We sought which of 8 crystals of space group I-42d that contain sulfur has a maximum zone-centre phonon frequency without LO shift of 466.70 cm⁻¹, within 10.00 cm⁻¹, calculating the maximum zone-centre phonon frequency without LO shift one candidate at a time with MACE-MPA-0 in MACE 0.3.16.

For every candidate, the mean atomic mass was available beforehand and is given below.

```
candidate  mean atomic mass (u)
LiBS2                      20.5
GaCuS2                     49.3
B2CS                       16.4
Al2CS                      24.5
AgGaS2                     60.4
LiGaS2                     35.2
GeS2                       45.6
GaAuS2                     82.7
```

Since earlier results for crystals of space group I-42d that contain sulfur show that a higher mean atomic mass mostly goes with a lower maximum zone-centre phonon frequency without LO shift, the candidates are chosen with this in mind.

We began with GaCuS2, whose maximum zone-centre phonon frequency without LO shift comes out as 329.16 cm⁻¹. Since the result falls short of the target, we moved to a lower mean atomic mass and calculated LiGaS2 (35.2 u), obtaining 358.43 cm⁻¹. The value lies below the target, and the next candidate, LiBS2, has a lower mean atomic mass of 20.5 u. It yields 654.26 cm⁻¹. On a linear estimate, the target should be met at a mean atomic mass near 29.8 u. Al2CS, with a mean atomic mass of 24.5 u, is the nearest of the remaining crystals and gives 644.27 cm⁻¹. The search therefore concludes without finding a suitable crystal. According to the guiding rule and the values obtained so far, the mean atomic mass of the wanted crystal should lie between 24.5 u and 35.2 u, but every untried candidate lies outside this window. The nearest value, 358.43 cm⁻¹, was found for LiGaS2.